The task is to find, among 13 crystals of two elements, a crystal whose elastic constant C12 is 67.19 GPa within 7.00 GPa. Each candidate is calculated in turn with SevenNet-0, using SevenNet.

From earlier calculations, the volume per atom of each candidate is already known, as listed below.

\begin{tabular}{lr}
\hline
candidate & volume per atom (Å³) \\
\hline
Nb2W3 (I4/mmm) & 16.94 \\
Rb2O (antifluorite) & 26.86 \\
NiAg3 (Cu3Au type) & 16.20 \\
FeMo7 (Im-3m) & 15.46 \\
CoSb3 (Im-3) & 23.78 \\
NbW3 (P4/mmm) & 16.58 \\
Ta5P6 (P6\_3/mcm) & 16.75 \\
MgZr3 (Pm-3n) & 22.69 \\
ZnO (wurtzite) & 12.41 \\
Nb3Bi (Pm-3n) & 19.66 \\
AlP (wurtzite) & 20.83 \\
WSi2 (P6\_222) & 13.66 \\
TaFe2 (cubic Laves) & 13.02 \\
\hline
\end{tabular}

For crystals of two elements, earlier results indicate that the elastic constant C12 is mostly lower where the volume per atom is larger. We let this steer the search.

Starting with WSi2, the calculation gives 160.75 GPa. That is too high, so we turn to a crystal with a larger volume per atom: Nb3Bi, whose volume per atom is 19.66 Å³. It gives 84.92 GPa. Drawing a straight line through the two most recent results, we expect the target near a volume per atom of 21.06 Å³. The closest remaining candidate is AlP, at 20.83 Å³, which yields 69.49 GPa. This is the crystal we were looking for, so the search ends here.